# Selecting from crystals of space group P3m1 by elastic constant C13

The task is to find which of 13 crystals of space group P3m1 has an elastic constant C13 of 73.8 GPa, within 4.0 GPa. The elastic constant C13 is calculated for one candidate at a time with SevenNet-0 in SevenNet 0.13.0.

The table below lists the volume per atom of every candidate, as known from earlier calculations.

```
candidate,volume per atom (Å³)
YScAl2In2N6,11.62
Zn2SeS,21.92
Al4GaInN6,11.69
MgCu3O4,11.79
ZnSiSb2,28.54
Si5Ge2SnC4,14.35
NbCr2CN2,9.64
NbMo2CN2,10.71
Al2GaN3,11.00
LaLuO3,14.76
MgZn5Cd2Te8,31.78
NiCuRh,12.64
In2SbP,31.41
```

For crystals of space group P3m1, earlier results suggest that the elastic constant C13 is mostly lower when the volume per atom is larger. The choice of candidates follows this trend.

We start with NbCr2CN2, which gives 135.7 GPa.

The target lies below this result, so the search continues with Zn2SeS, which has a larger volume per atom of 21.92 Å³. It yields 39.8 GPa.

That is too low, so the next candidate has a smaller volume per atom: LaLuO3, with 14.76 Å³. It gives 75.3 GPa.

That settles it after three runs: this crystal is the one we were looking for.